# Matching a target ionisation energy within a set of films with (10-10) faces

This search examines 13 films with (10-10) faces for an ionisation energy of 4.0 eV, with a tolerance of 0.1 eV. Each candidate is calculated individually with LAK, using VASP 6.6.1. Prior to these calculations, all structures were relaxed with PBE.

For each candidate, the band gap is available from earlier calculations. The values are as follows.

| candidate | crystal structure | film | band gap (eV) |
|---|---|---|---|
| AlP(10-10) | wurtzite | 16.8 Å | 2.466 |
| AlN(10-10) | wurtzite | 8.1 Å | 3.007 |
| SiC(10-10) | P6_3mc | 10.7 Å, H-capped | 3.390 |
| Pb6SeS5(10-10) | P-3m1 | 3.7 Å | 1.224 |
| LuF3(10-10) | P-3m1 | 13.4 Å | 7.437 |
| MgTe(10-10) | – | 12 Å, Te at the surface | 3.124 |
| ZnS(10-10) | wurtzite | 13.3 Å | 3.010 |
| Mg3Te2S(10-10) | – | 12 Å, S at the surface | 3.096 |
| Mg3Te2Se(10-10) | – | 12 Å, Se at the surface | 3.138 |
| LiMgP(10-10) | P-62m | 5.7 Å | 0.738 |
| GaN(10-10) | wurtzite | 11.2 Å | 1.997 |
| Na2LiF3(10-10) | P-3m1 | 11.0 Å | 5.865 |
| InSb(10-10) | wurtzite | 12.1 Å | 0.818 |

Earlier results for films with (10-10) faces show that those with a larger band gap mostly have a higher ionisation energy. This guides the choice of candidates.

Starting with SiC(10-10), one obtains an ionisation energy of 5.3 eV. The value is above the target. A smaller band gap is therefore sought, and Pb6SeS5(10-10) (1.224 eV) is calculated next, giving 4.7 eV. This is too high, so a crystal with a smaller band gap is taken next. The choice is LiMgP(10-10), with a band gap of 0.738 eV, and it gives 4.1 eV. This result matches the target within the tolerance, so the crystal is the one being looked for. The search required three runs.